# Finding the pressure at which NaInTe2 (I4/mcm) reaches a target lattice parameter c

At which pressure does the lattice parameter c of NaInTe2 (I4/mcm) reach 7.16 Å, within 0.01 Å? This question is answered by calculations with r2SCAN in the unnamed plane-wave code. Each run must use one of the following settings: 0, 0.5, 1 and 2 GPa.

We begin at 0 GPa and obtain 7.25 Å.

It is known that pressure usually shortens the lattice parameters. With the present value too high, the search therefore continues with 0.5 GPa, and the result is 7.21 Å.

A straight line through the last two runs reaches the target at about 1.12 GPa. The nearest available setting is 1 GPa, which gives 7.18 Å.

The last step went in the right direction but not far enough, so the next run is made further on, at 2 GPa. It gives 7.13 Å.

Since 1 GPa and 2 GPa are neighbouring settings whose results bracket the target of 7.16 Å, and neither result is within the tolerance, no available setting satisfies the condition. The nearest result is 7.18 Å, obtained with 1 GPa. By linear interpolation the target corresponds to about 1.40 GPa.